For BiSbTe3 (R3m), the question is which strain along [11-20] under uniaxial stress gives a volume per atom of 32.76 Å³, with a tolerance of 0.03 Å³. The runs use PBE+D3(BJ) in CP2K. Calculations are available only at -4.5, -3, -1.5 and 0 %.

The calculation at 0 %, the first in the series, gives 32.95 Å³. The value found up to this point is too high. Stretching a crystal usually gives it more volume, so the search moves to -3 %, where the result is 32.59 Å³.

Drawing a straight line through the last two results puts the target near -1.6 %. The run is made at -1.5 %, the nearest available setting, and gives 32.78 Å³. Since the value is now within the tolerance, no further runs are needed. The search took three runs in all.